### Setting the density of MgHgH3F (Amm2) by means of the pressure

The question here is at which pressure the density of MgHgH3F (Amm2) reaches 6.607 g/cm³, within 0.040 g/cm³. I answered it with PBEsol calculations in ABINIT 10.8.3. Only a fixed set of settings could be run, namely 0, 2, 4 and 8 GPa.

My first calculation was made at 0 GPa and gave 5.748 g/cm³.
It is known that pressure raises the density. Because the current value was too low, this pointed to 2 GPa as the next setting, and the run there gave 6.012 g/cm³.
A linear estimate from the last two results puts the target near 6.5 GPa. I used the closest available setting, 8 GPa, which gave 6.632 g/cm³.
With this value inside the tolerance, I ended the search, having made three runs.